Crystals that contain barium: search by bulk modulus

The task is to find, among 9 crystals that contain barium, one with a bulk modulus within 7.0 GPa of 169.3 GPa. Each candidate requires a separate PBEsol calculation in SIESTA 5.4.2.

The formation energy of each candidate is known from earlier calculations and is listed below.

| candidate | structure | formation energy (eV/atom) |
|---|---|---|
| Ba2SrO3 | P-3m1 | -2.84 |
| Ba2TaAlO6 | P4/mmm | -3.18 |
| Ba2ZrPbO6 | Fm-3m | -2.68 |
| BaWO3 | cubic perovskite | -2.59 |
| BaSrTa2O6 | Fm-3m | -3.14 |
| BaPb2As2 | P-3m1 | -0.49 |
| BaPbP | P-6m2 | -0.60 |
| BaPb2P2 | P-3m1 | -0.53 |
| BaSb2 | P6/mmm | -0.70 |

Earlier results for crystals that contain barium show that those with a higher formation energy mostly have a lower bulk modulus. This guides the choice of the next candidate. Calculation begins with BaPbP, which gives 40.5 GPa. Too low. Next: Ba2ZrPbO6, with a lower formation energy (-2.68 eV/atom). Result: 137.5 GPa. The value is below the target, which calls for a lower formation energy. Ba2TaAlO6, at -3.18 eV/atom, gives 171.2 GPa. This crystal is the one sought, and the search ends after three runs.